### Tuning the lattice parameter a of Be (hcp) by share of Be replaced by Mg

This search determines the share of Be replaced by Mg that gives Be (hcp) a lattice parameter a of 2.2705 Å within 0.0500 Å. Each run is a PBEsol calculation in VASP. The available settings are limited to 0, 12.5, 75 and 100 %.

A first run at 12.5 % yields 2.4416 Å. A second run at 75 % is needed to establish the direction, since the first value is too high. It gives 3.0080 Å. Reversing direction, the next run is at 0 % and yields 2.2548 Å. The value falls inside the tolerance, which ends the search.